Searching films that contain ruthenium for a wanted net spin moment per atom

Out of 12 films that contain ruthenium, which one has a net spin moment per atom of 0.38 μB (within 0.05 μB)? To find out, we calculated the net spin moment per atom for the candidates one after the other, using PBEsol in the unnamed code.

Earlier calculations give us the density of states near the Fermi level of each candidate, listed in the following table.

```
candidate	crystal structure	film	DOS within 0.2 eV of the Fermi level (states/eV per atom)
Mn2PtRuP2(100)	Pmn2_1	3.6 Å	0.74
Fe3Co5Ni5Ru2(010)	–	9 Å, Ru at the surface	1.38
FeRu2Pb(110)	Heusler	8.8 Å	1.17
LiZn2Ru(100)	–	7 Å, Li at the surface	0.62
Al9Co8Ru2Ge(101)	–	11 Å, Ge at the surface	0.66
Co3PdRu3Si3Ge2(100)	–	14 Å, Pd at the surface	0.78
TiAl9Co8Ru2(101)	–	11 Å, Ti at the surface	0.66
Ni4Pt3Ru2(001)	–	12 Å, Ru at the surface	1.69
Mn5Fe3Ru2B10(100)	–	7 Å, Ru at the surface	0.47
Co3Ru3Si3Ge2Pb(100)	–	14 Å, Pb at the surface	0.60
CoCu3Ru(100)	–	7 Å, Ru at the surface	0.93
CoCu2Ru(11-20)	P3m1	5.1 Å	0.99
```

Among films that contain ruthenium, earlier results show that a larger net spin moment per atom is mostly found where the density of states near the Fermi level is higher. This guided our choice.

We started with Co3Ru3Si3Ge2Pb(100), which gives 0.07 μB. That falls short of the target. Moving to a higher density of states near the Fermi level, we tried Co3PdRu3Si3Ge2(100) at 0.78 states/eV per atom, which gives 0.26 μB. Following a straight line through the last two points, the target should be at a density of states near the Fermi level of roughly 0.89 states/eV per atom. CoCu3Ru(100) (0.93 states/eV per atom) is the closest remaining candidate, and it gives 0.37 μB. That is close enough, so this is the one.